The aim of this search is a density of states near the Fermi level of 0.377 states/eV per atom within 0.020 states/eV per atom among 9 crystals that contain tellurium. The density of states near the Fermi level of each candidate was calculated individually with PBEsol in SIESTA. Prior to these calculations, the crystal structures were relaxed with rev-vdW-DF2. I used the already known mean atomic masses of the candidates, collected in the following table.

| candidate | structure | mean atomic mass (u) |
|---|---|---|
| HfMoTe2S2 | P3m1 | 99.0 |
| TiBeTeC | R3m | 49.1 |
| GaGe2SbTe5 | P3m1 | 108.3 |
| Ga2Ge2Te5 | P-3m1 | 102.5 |
| ZrBeTeC | R3m | 60.0 |
| ScGaGe2Te5 | P3m1 | 99.8 |
| VMoTe4 | P-6m2 | 109.5 |
| BeSnTeC | R3m | 66.8 |
| TaWTe4 | P-6m2 | 145.9 |

I picked the next candidate using a trend seen in earlier results for crystals that contain tellurium, where those with a higher mean atomic mass mostly have a lower density of states near the Fermi level. The density of states near the Fermi level of VMoTe4, the first candidate, is 0.252 states/eV per atom. Because this is too low, I picked HfMoTe2S2 next, with a lower mean atomic mass (99.0 u). The calculation yields 0.409 states/eV per atom. Drawing a straight line through the two most recent results gives a mean atomic mass of roughly 101.1 u. I therefore calculated ScGaGe2Te5 (99.8 u), the nearest candidate left, and obtained 0.399 states/eV per atom. The value is above the target. Moving to a higher mean atomic mass, I calculated Ga2Ge2Te5, whose mean atomic mass is 102.5 u, and found 0.374 states/eV per atom. With this result, the crystal meets the target value 0.377 states/eV per atom, and no further candidates were needed.